Calculations with MACE-MPA-0 in MACE are used to find the biaxial strain in the (10-10) plane at which La5Sn3 (P6_3/mcm) has a mean nearest-neighbour distance of 3.2949 Å, within 0.0005 Å. Runs are possible only at the following settings: 0, +1, +2 and +3 %.

A value of 3.3024 Å results from the initial run at 0 %. The first run was made at one end of the available settings, and its value was too high. Only settings on one side remain, so +1 % was run next. It gave 3.2981 Å. A straight-line estimate through the last two points gives about +1.7 %. The nearest available setting is +2 %, and it yields 3.2948 Å. The target of 3.2949 Å is met at +2 %, with 3.2948 Å, after three runs.